# Volume per atom of NbRuO4 (Cmmm) as a function of strain along [100] under uniaxial stress

The aim is to find the strain along [100] under uniaxial stress at which NbRuO4 (Cmmm) has a volume per atom of 11.43 Å³ to within 0.01 Å³. Each run is a PBE calculation in the unnamed code. The accessible settings are limited to -0.8, 0, +0.8 and +1.6 %.

The first run, at +1.6 %, gives 11.57 Å³. The value so far is too high. Since stretching a crystal usually gives it more volume, the next run uses 0 %, which gives 11.46 Å³. A straight line through the two latest results crosses the target at roughly -0.44 %. With -0.8 % as the nearest available setting, the run gives 11.41 Å³. The search ends without a match. The results at -0.8 % and 0 %, which are neighbours among the available settings, bracket 11.43 Å³, yet both fall outside the tolerance. -0.8 % comes closest, at 11.41 Å³. Linear interpolation puts the target near -0.48 %.